Here the task is to find which thickness of a film with (111) faces gives Li2Te (antifluorite) a band gap of 2.58 eV, within 0.03 eV, and PBEsol calculations in ABINIT do the work. We're limited here, because the only settings available for a run are 3.7, 7.4, 11.2 and 14.9 Å.

The first run is at 3.7 Å, and it comes out at 3.15 eV. The first run lay at the limit of the available settings, and its value is too high. Of the settings left, 7.4 Å is taken next. The result is 2.95 eV. That moved the right way but not far enough, so we go further, to 11.2 Å, and get 2.71 eV. The step was in the right direction but too small. At 14.9 Å, further on, we get 2.59 eV. This lands close enough to 2.58 eV, so we are done after four runs.

Here are all of those runs again, listed in the order we did them.

```
thickness (Å)  band gap (eV)
3.7                     3.15
7.4                     2.95
11.2                    2.71
14.9                    2.59
```